The question here is which pressure brings the Fermi velocity of AlRh (CsCl type) to 5.933 ×10⁵ m/s, within 0.010 ×10⁵ m/s. We answer it with PBEsol calculations in the unnamed plane-wave code. The choice is limited to the settings that can actually be calculated, namely 0, 1.5, 3, 4.5 and 6 GPa.

We start at 0 GPa and get 5.701 ×10⁵ m/s. The opening run sat at one end of the range of settings, and its value was too low. With only one direction left to explore, we move to 3 GPa, which produces 5.820 ×10⁵ m/s. A straight line through the last two runs reaches the target at about 5.8 GPa. The nearest available setting is 6 GPa, which gives 5.935 ×10⁵ m/s. With this result inside the tolerance, the search is complete after three runs.